## Finding a set Debye temperature among crystals that contain nitrogen

Task: among 12 crystals that contain nitrogen, find one with a Debye temperature of 626 K, within 30 K. Method: GFN1-xTB. Program: tblite. One candidate per run.

The mean atomic mass is already known for each candidate:

\begin{tabular}{lr}
\hline
candidate & mean atomic mass (u) \\
\hline
B3PN2 (I-4m2) & 15.24 \\
B3P2N (Imm2) & 18.06 \\
HfSi4GeN8 (I-4) & 33.97 \\
Al6As3P2N (P31m) & 38.55 \\
Hf2Ti5N7 (Immm) & 49.60 \\
B6P5N (P31m) & 19.48 \\
V4CN3 (Pm-3m) & 32.23 \\
Al2Ga4As5N (P3m1) & 60.12 \\
In5AsP3N (Imm2) & 75.60 \\
TiVCN (P4/mmm) & 31.21 \\
Al4As2PN (I-4) & 37.84 \\
ScGa5N6 (R3) & 39.80 \\
\hline
\end{tabular}

Among crystals that contain nitrogen, a higher mean atomic mass mostly goes with a lower Debye temperature, according to earlier results. We use this to choose the next candidate. The search starts with Al2Ga4As5N. Result: 278 K. The last result is too low, so the search moves to a lower mean atomic mass. ScGa5N6 (39.80 u) gives 404 K. Too low. So the next candidate has a lower mean atomic mass. This is V4CN3, at 32.23 u. Result: 605 K. This crystal meets the target. The search is complete.